Goal: a volume per atom of 23.59 Å³ (within 0.03 Å³) for ZnCd2SeS2 (Imm2), to be reached by adjusting the biaxial strain in the (010) plane. All runs used PBEsol in GPAW. The runs were limited to -2.4, -1.6, -0.8 and 0 %. No other settings were possible.

Started at 0 %. Result: 23.77 Å³.

The value so far was too high. Since stretching a crystal usually gives it more volume, the next run used -1.6 %, on the side this pointed to, and gave 23.38 Å³.

Fitting a straight line to the last two runs gave about -0.74 %. The closest setting on hand, -0.8 %, was run next and gave 23.58 Å³.

That met the target within the tolerance. The search was closed after three runs.